At which pressure does the shortest interatomic distance of MgSe (rock salt) come to 2.725 Å, to within 0.006 Å? Calculations with LDA in the unnamed plane-wave code are used to answer this. Calculations are available only at the following settings: -2, -1, 0, 0.9, 2.1, 4.5, 9, 15, 22.5 and 30 GPa.

The first run, at 0 GPa, gives 2.696 Å. So far the result is too low. It is known that pressure usually brings the atoms closer together. The search therefore moves to -1 GPa, which yields 2.709 Å. A linear estimate based on the last two results places the target near -2.23 GPa. The closest setting that can be used is -2 GPa, and it yields 2.724 Å. The deviation from the target is within the tolerance, and the search stops here.